## Finding the biaxial strain in the (001) plane that gives SiSn3O8 (C2/m) a chosen minimum direct gap

At which biaxial strain in the (001) plane does the minimum direct gap of SiSn3O8 (C2/m) reach 1.32 eV, to within 0.01 eV? Calculations with PBE in CP2K 2026.2 are used to find out. All structures had first been relaxed with r2SCAN, and the calculations were then done on them. The choice of settings is limited to -1, -0.5, 0, +0.5 and +1 %, and no further values can be calculated.

The search starts at 0 %. The result there is 1.26 eV. That is too low, and one run does not show which way to go, so a second run is made at −1 %. It gives 1.40 eV. Drawing a straight line through the last two results, we expect the target at about −0.43 %. The nearest setting we can use is −0.5 %. It gives 1.33 eV. The value lies inside the tolerance, so the search finishes with three runs.